**Finding the right change in volume per atom among gold-doped crystals**

We looked among 8 gold-doped crystals for one whose change in volume per atom came to 3.567 %, within 0.200 %, calculating one candidate after another with r2SCAN in the unnamed plane-wave code. Previous calculations supplied the starting point, namely the distance to the site's neighbours of each candidate, listed here.

| candidate | crystal structure | defect | mean distance to neighbours (Å) |
|---|---|---|---|
| LaCu2Ge2 | I4/mmm | Au-doped, cell of 25 atoms | 2.57 |
| InP | zinc blende | Au-doped, cell of 32 atoms | 2.43 |
| GeTe | R3m | Au-doped, cell of 32 atoms | 3.19 |
| GeNi2O4 | spinel | Au-doped, cell of 28 atoms | 2.26 |
| MnNiHO3 | Cmc2_1 | Au-doped, cell of 24 atoms | 2.15 |
| Cd2Si2As3P | C2 | Au-doped, cell of 32 atoms | 2.54 |
| PtIr7 | C2/m | Au-doped, cell of 32 atoms | 2.77 |
| GeO2 | P4_2/mnm | Au-doped, cell of 24 atoms | 2.02 |

The choice of candidates drew on a pattern seen earlier in gold-doped crystals: where the distance to the site's neighbours was larger, the change in volume per atom was mostly smaller.

First came Au-doped LaCu2Ge2, and its change in volume per atom turned out to be 1.606 %. Too low, and the search moved to a smaller distance to the site's neighbours, choosing Au-doped GeNi2O4 (2.26 Å), which gave 3.696 %. This crystal met the target, and the search ended there.